This section describes a search for the pressure that brings the lattice parameter c of ZnSiN2 (P-6m2) to 5.053 Å, within 0.010 Å. All runs use LDA in CP2K. The set of admissible settings is restricted to 0, 1.5, 3 and 6 GPa.

The search begins at 0 GPa, where the result is 5.342 Å. At this stage the result is too high. It is known that pressure usually shortens the lattice parameters. The search therefore moves to 3 GPa, where the calculated value is 5.182 Å.

From the last two points, a linear estimate puts the target at roughly 5.4 GPa. Using 6 GPa, the nearest available setting, the calculation gives 5.060 Å. As this lies within the tolerance, the search terminates here.